Finding a given mean nearest-neighbour distance among crystals that contain tungsten

The mean nearest-neighbour distance of 13 crystals that contain tungsten is calculated one by one with PBEsol (VASP) until one reaches 1.94 Å within 0.03 Å.

Mean atomic mass is available for every candidate:

```
candidate         mean atomic mass (u)
Ta2W (I4/mmm)                   181.91
W2SiGeO8 (Cmmm)                  49.70
Ta2WCN2 (P3m1)                   97.63
HfW2SnO10 (Pm)                   58.92
W3Mo (Pm-3n)                    161.87
W2S3O3 (Cmmm)                    63.98
Co6W (I4/mmm)                    76.78
ZrWSiC (R3m)                     78.79
ZrAlWC (P-3m1)                   78.51
TiIr2WO8 (Cmm2)                  62.01
W2SiGeO8 (P-4m2)                 49.70
Ti2TaAl2W3 (C2)                 110.27
VW3O8 (C2/m)                     60.87
```

Among crystals that contain tungsten, those with a higher mean atomic mass have mostly had a larger mean nearest-neighbour distance in earlier results, so the search uses mean atomic mass as a guide.

Began with W2SiGeO8 (Cmmm), which gives 1.85 Å. This is too low, so the next candidate has a higher mean atomic mass: VW3O8, with 60.87 u. It gives 1.96 Å. Accepted as the crystal looked for. Total: two runs.